**The biaxial strain in the (001) plane at which AlCo (CsCl type) reaches a chosen strain normal to the plane**

Using PBEsol in ABINIT 10.8.3, we calculate the strain normal to the plane of AlCo (CsCl type) at several values of the biaxial strain in the (001) plane until it reaches 0.81 %, within 0.10 %. Here the available settings are -1.6, -0.8, +0.8 and +1.6 %, and results exist for no others.

We begin at +1.6 % and obtain −1.21 %. We know that a crystal that is stretched in a plane usually gets thinner across it. With the value so far too low, this tells us to continue with +0.8 %, and that run yields −0.65 %. Taking the last two runs as points on a straight line puts the target at roughly −1.29 %. Running at −1.6 %, as near to that as the settings allow, gives 1.68 %. The linear estimate from the last two runs is about −0.70 %, so the next run is at the nearest available setting, −0.8 %. It gives 0.77 %. With this result inside the tolerance, the search is finished.